Question: which biaxial strain in the (0001) plane brings the in-plane stress of Fe2Co4SiPb (R-3m) to 1.71 GPa, within 0.20 GPa? We use PBE calculations in VASP to find out. Pick the setting from this list: -1, -0.5, +0.5 and +1 %. Other values cannot be run.

First we calculate at -1 %. This gives -2.42 GPa. The value so far is too low. Since more stretching needs more tensile stress, we move to -0.5 %. It gives -1.20 GPa. A linear estimate from the last two runs gives about +0.69 %. The nearest setting available is +0.5 %. There we get 1.19 GPa. We keep going in the same direction. At +1 % we get 2.36 GPa. The target 1.71 GPa lies between the results for +0.5 % and +1 %. These two settings are neighbours. Neither result is within the tolerance. The closest is +0.5 %, with 1.19 GPa. A straight line between the two results reaches the target at about +0.72 %.

The following table gives each run from the steps above, in the order they were made.

```
strain (%)  in-plane stress (GPa)
-1                          -2.42
-0.5                        -1.20
0.5                          1.19
1                            2.36
```